Among 8 crystals of three elements, we look for one with a refractive index at 589 nm of 1.75, within 0.07, calculating the refractive index at 589 nm with TM in VASP for one candidate at a time.

The band gap of each candidate is known from earlier calculations and is listed below.

```
candidate                  band gap (eV)
HfGeO3 (cubic perovskite)            1.5
Ca4H7F (P-43m)                       1.1
Ca4H3F5 (P-43m)                      4.8
ZrGeO3 (cubic perovskite)            1.4
CaHF (half-Heusler)                  4.6
GeSnO3 (cubic perovskite)            1.8
GeSiO3 (cubic perovskite)            2.4
TiGeO3 (cubic perovskite)            2.0
```

Among crystals of three elements, a larger band gap has mostly gone together with a lower refractive index at 589 nm in earlier results. This trend guides which candidate we try next.

Calculating GeSnO3 first, we find a refractive index at 589 nm of 3.07. Since the value is too high, the next candidate should have a larger band gap. We chose CaHF, with 4.6 eV, and found 1.74. That result lies within the tolerance, which makes this crystal the one sought. The search took two runs in total.